How the share of Cd replaced by Li changes the volume per atom of CdAg (CsCl type)

In this example we search for a value of the share of Cd replaced by Li. At that value, the volume per atom of CdAg (CsCl type) should be 14.883 Å³, give or take 0.200 Å³. We use PBEsol in VASP 6.6.1 for every run. Keep in mind that only a few settings are available. They are 0, 33.3, 66.7 and 100 %.

At 33.3 %, the first calculation yields 17.346 Å³. This value is too high. One run does not tell us which way to go. So we make a second run at 66.7 %, which gives 16.222 Å³.

The last step went the right way. It did not go far enough. So we continue to 100 %, which gives 15.009 Å³. That is what we wanted. The target of 14.883 Å³ is reached within the tolerance, and the search ends after three runs.

The table below lists every run described above, in the order in which it was made.

| share replaced (%) | volume per atom (Å³) |
|---|---|
| 33.3 | 17.346 |
| 66.7 | 16.222 |
| 100 | 15.009 |